We sought the pressure at which the volume per atom of Cu2ClF (P4/mmm) reaches 12.91 Å³, within 0.10 Å³, using r2SCAN calculations in VASP. Only the settings 0, 2, 4 and 8 GPa are accessible in the present set of runs.

A first calculation at 0 GPa results in 13.85 Å³.
At this stage the result was too high. It is known that pressure lowers the volume per atom, so 2 GPa was chosen next, giving 13.48 Å³.
Linear estimation from the last two results places the target near 5.1 GPa, so we ran 4 GPa, which yields 13.18 Å³.
The last step went in the right direction but not far enough, so we continued to 8 GPa, which gives 12.69 Å³.
Neither 4 GPa nor 8 GPa, which are neighbouring settings, gives a result within the tolerance, although the target of 12.91 Å³ lies between their values. The closest result is that of 8 GPa, namely 12.69 Å³. A linear estimate between the two points gives about 6.2 GPa.